Finding the thickness of a hydrogen-capped film with (0001) faces that gives Si (P6_3/mmc) the minimum direct gap we want

To find the thickness of a hydrogen-capped film with (0001) faces at which the minimum direct gap of Si (P6_3/mmc) comes to 1.199 eV (within 0.030 eV), I did a series of PBEsol calculations with GPAW. For the geometries, I used structures relaxed with PBE. For the setting itself, the options are limited to 6.4, 9.5, 12.7 and 15.9 Å.

The first run, at 6.4 Å, gave 1.704 eV.
After the first result came back too high at an end of the range, the search could only go one way. 12.7 Å was next in line and returned 1.276 eV.
Moving further in the same direction, to 15.9 Å, gave 1.195 eV.
With that, the target of 1.199 eV is met within the tolerance, and the search is done.